Sought is a crystal among 10 crystals that contain zinc whose minimum direct gap is 2.1 eV (within 0.1 eV). Candidates are calculated one after the other with LDA, using GPAW 26.7.0. All structures had been relaxed beforehand, with r2SCAN.

For each candidate, the mean atomic mass is known beforehand. These values are listed here.

```
candidate   structure  mean atomic mass (u)
Ca3ZnO4         Pm-3m                  31.2
ZnBeSe2        Pmn2_1                  58.1
ZnBeSn2As4        I-4                  76.4
Zn6Te5S         P-4m2                  88.5
Mg3ZnSe2S2       P3m1                  45.0
TiZnO3            R-3                  32.2
Sc2ZnGeO6       P-6m2                  32.4
HfZn2SnO6          R3                  52.4
ZnCdTeSe         Pmm2                  96.1
Zn2CdSe3       Cmc2_1                  80.0
```

Earlier results for crystals that contain zinc show that those with a higher mean atomic mass mostly have a smaller minimum direct gap. This was used to guide the choice of candidates.

For TiZnO3, the first candidate, a minimum direct gap of 3.0 eV is calculated. Too high a value is found, so the search moves to a higher mean atomic mass. For HfZn2SnO6, with 52.4 u, 2.7 eV is obtained. Following a straight line through the last two results, a mean atomic mass of about 92.8 u should fit. ZnCdTeSe, with 96.1 u, is the nearest remaining and gives 0.3 eV. The linear estimate from the last two results is a mean atomic mass of about 63.3 u. The remaining candidate nearest to that is ZnBeSe2, at 58.1 u, and it gave 2.1 eV. The target of 2.1 eV is met within the tolerance, so this crystal is the one that was looked for.